For GaIn2P3 (P3m1), the band gap should reach 0.507 eV, within 0.005 eV. The strain along [0001] under uniaxial stress needed is found with PBEsol in the unnamed plane-wave code. The choice is limited to -0.75, 0, +0.75 and +1.5 %, since runs are possible only there.

The first result, at 0 %, is 0.535 eV.

The result lies above the target, and one run cannot tell which way to move. Trying +1.5 % gives 0.469 eV.

The last two runs, joined by a straight line, point to about +0.64 %. At +0.75 %, the nearest available setting, the value is 0.505 eV.

This is within the tolerance, so the search ends after three runs.